At which strain along [1-100] under uniaxial stress does the density of WS2 (R3m) come to 7.597 g/cm³, within 0.008 g/cm³? Calculations with rev-vdW-DF2 in VASP 6.6.1 are used to answer this. Calculations are available only at the following settings: -1.2, 0, +1.2 and +2.4 %.

The first run, at 0 %, gives 7.643 g/cm³. It is known that stretching a crystal usually lowers its density. As the value was too high, the search moved to +2.4 %, and the result was 7.543 g/cm³.

From a straight line through the two latest runs, the target lies at about +1.1 %. The nearest setting available is +1.2 %. It gives 7.593 g/cm³. This meets the target within the tolerance. In total, three runs were needed.

The following table summarizes every run described in the text, in the sequence in which it was performed.

| strain (%) | density (g/cm³) |
|---|---|
| 0 | 7.643 |
| 2.4 | 7.543 |
| 1.2 | 7.593 |